### Which of the crystals that contain calcium has the wanted minimum direct gap

We are looking for a crystal among 10 crystals that contain calcium whose minimum direct gap is 3.712 eV, give or take 0.080 eV. Each candidate is calculated separately with TASK in GPAW. All structures used here were first relaxed with PBE.

For every candidate, the mean atomic mass is known beforehand and listed here.

| candidate | structure | mean atomic mass (u) |
|---|---|---|
| CaS | zinc blende | 36.07 |
| CaTe2 | Pa-3 | 98.43 |
| CaS | rock salt | 36.07 |
| BaCaTi2O6 | Imm2 | 36.91 |
| CaZrHfPbO6 | F-43m | 61.30 |
| SrCaSn2O6 | P4/mmm | 46.11 |
| CaMgAsI | Pmm2 | 66.55 |
| CaHgPbSe3 | P-6 | 114.13 |
| CaZrTiPbO6 | F-43m | 48.24 |
| CaSn2PbO6 | P4/mmm | 58.07 |

Earlier results for crystals that contain calcium show that those with a higher mean atomic mass mostly have a smaller minimum direct gap. We use this to guide the choice.

We start with CaZrTiPbO6, which gives 3.409 eV. Too low. We pick SrCaSn2O6, whose mean atomic mass is lower at 46.11 u, and obtain 3.712 eV. That matches the target within the tolerance, and the search ends with this crystal.